Target: an elastic constant C11 of 617.1 GPa, with a tolerance of 10.0 GPa. Candidates: 9 crystals of space group I4/mmm. Each is calculated in turn with PBEsol in the unnamed code.

From earlier calculations, the volume per atom of each candidate is already known:

| candidate | volume per atom (Å³) |
|---|---|
| Nb2MoCN2 | 10.5 |
| AlCu2 | 12.2 |
| Ta2CuIr | 15.1 |
| Al2Pt | 14.9 |
| ZrHf2TiN4 | 11.1 |
| Co2Ni3Si10 | 12.7 |
| ZrAu2 | 18.3 |
| Nb2CuRu | 14.9 |
| AgRu3 | 14.0 |

Earlier results for crystals of space group I4/mmm show that those with a larger volume per atom mostly have a lower elastic constant C11. We use this to guide the choice.

The first candidate is Nb2CuRu, with an elastic constant C11 of 232.8 GPa. That's too low, so next is a crystal with a smaller volume per atom: ZrHf2TiN4, at 11.1 Å³. It gives 610.7 GPa. The value is within the tolerance, so the search ends with this crystal after two runs.